Search over thickness of a film with (001) faces for a target electron affinity of Mg2ZnO3 (Immm)

For Mg2ZnO3 (Immm), the thickness of a film with (001) faces is varied until the electron affinity is within 0.030 eV of 2.485 eV. All runs use HSE06 in the unnamed plane-wave code. Before the property calculations, each structure was relaxed with PBE. No runs are provided outside the set 4.5, 9.1, 13.6 and 18.2 Å.

The first run, at 13.6 Å, gives 2.404 eV. Since the result falls short of the target and one run cannot show the trend, 4.5 Å is tried next. Result: 2.988 eV. The results at 4.5 Å and 13.6 Å enclose the target. A run at 9.1 Å, between the two, gives 2.500 eV. That lies within the tolerance, so no further runs are made.